The question addressed is which biaxial strain in the (100) plane gives Si5GeN8 (I-4) a density of 3.81 g/cm³ to within 0.01 g/cm³. The answer comes from a series of PBE calculations in VASP. The available settings are 0, +0.75, +1.5 and +2.25 %, and runs at any other setting are not possible.

Starting at 0 %, the workflow obtains 3.84 g/cm³. The value obtained so far is too high. Because stretching a crystal usually lowers its density, the search moves to +0.75 %, which gives 3.81 g/cm³. The value is close enough to the target, and the workflow ends the search at this point.